## Si2GeO6 (C222): biaxial strain in the (001) plane required for a given volume per atom

Objective: a volume per atom of 14.521 Å³ ± 0.030 Å³ for Si2GeO6 (C222), reached by adjusting the biaxial strain in the (001) plane. Method: PBE, run in CP2K 2026.2. No settings other than -2.4, -1.2, 0, +1.2 and +2.4 % can be run.

At −1.2 %, the first calculation yields 14.698 Å³. Status: the value is too high. It is known that stretching a crystal usually gives it more volume. Setting −2.4 % lies on the side this indicates, and its result is 14.540 Å³. This is within tolerance of the target, and the search ends.